## Uniaxial stress of Si3SnC4 (P-43m) as a function of strain along [111] under uniaxial stress

For Si3SnC4 (P-43m), the strain along [111] under uniaxial stress is sought at which the uniaxial stress equals 3.4 GPa within 0.7 GPa. All runs use PBEsol in CP2K. The data cover the settings -1.6, -0.8, +0.8 and +1.6 % and no others.

At -1.6 %, the starting point, the result is -7.0 GPa.

At this point the value is too low. From physics, more stretching needs more tensile stress, so +0.8 % comes next, with a result of 3.3 GPa.

Here the result is close enough to 3.4 GPa to fall within the tolerance, which ends the search.